At which biaxial strain in the (001) plane does the volume per atom of SiO2 (C222_1) reach 15.65 Å³, within 0.03 Å³? Calculations with HSE06 in the unnamed plane-wave code answer this. We can compute results at -1, -0.5, 0, +0.5 and +1 %, and at no other setting.

First, a run at 0 %. It gives 15.50 Å³. The value so far is too low. It is known that stretching a crystal usually gives it more volume. The next run therefore used +0.5 % and gave 15.66 Å³. This matches the target within the tolerance, so the search ends after two runs.